For Ta2Nb3C2N3 (Amm2), the biaxial strain in the (001) plane is sought at which the volume per atom equals 10.97 Å³, within 0.03 Å³. Calculations with PET-MAD-S 1.6, carried out in UPET, provide the answer. Calculations can be performed only at the following settings: -1, 0, +1 and +2 %.

The search begins at 0 %, where the value obtained is 11.13 Å³. The next run uses −1 % and gives 10.96 Å³. This setting was chosen because the value so far was too high, and stretching a crystal usually gives it more volume. The deviation from the target is within the tolerance, and the search ends here. Interpolated between the runs, the exact target of 10.97 Å³ lies at approximately −0.94 %.